Determination of the pressure at which SrCaHf2O6 (P4/mmm) attains a target minimum direct gap

Target: a minimum direct gap of 3.89 eV (tolerance 0.01 eV) for SrCaHf2O6 (P4/mmm), adjusted through the pressure. Method: PBE, VASP 6.6.1. Within this data set, the setting takes the values 0, 3, 6 and 12 GPa only.

At 0 GPa, the first calculation yields 3.78 eV. An end setting was used first and its value is too low. Only one side is left to search, and 3 GPa comes next, with 3.81 eV. Drawing a straight line through the last two points places the target at about 11.0 GPa. The run at 12 GPa, the nearest available setting, gives 3.90 eV. With this result inside the tolerance, the search is complete. It required three runs.